We have 9 crystals of space group R-3m and want one whose bulk modulus is 34 GPa, plus or minus 7 GPa. One candidate at a time, we calculate it with PET-OMat-S in UPET.

So before starting, here is the volume per atom of each candidate, as found in earlier calculations.

```
candidate,volume per atom (Å³)
TlPb,31.554
ErNbC2,13.068
Ti4NbN5,9.893
GdLuTe2,29.107
FeNiSi4,13.064
Cs4Ni3HgF12,17.868
CaPbTe2,34.374
Co3PtSnS2,15.034
Sr10As5Br4Cl,33.562
```

For crystals of space group R-3m, the volume per atom and the bulk modulus have mostly moved in opposite directions in earlier results: a larger volume per atom, a lower bulk modulus. That tells us where to look next.

We start with Sr10As5Br4Cl, and its bulk modulus comes out at 26 GPa. Since that's too low, we look for a smaller volume per atom. For GdLuTe2 the volume per atom is 29.107 Å³, and the result is 58 GPa. A straight line through the last two results puts the target at a volume per atom of about 32.448 Å³. Of the crystals left, TlPb comes nearest with 31.554 Å³, and it gives 32 GPa. That is within the tolerance, so this crystal is the one we were looking for, found after three runs.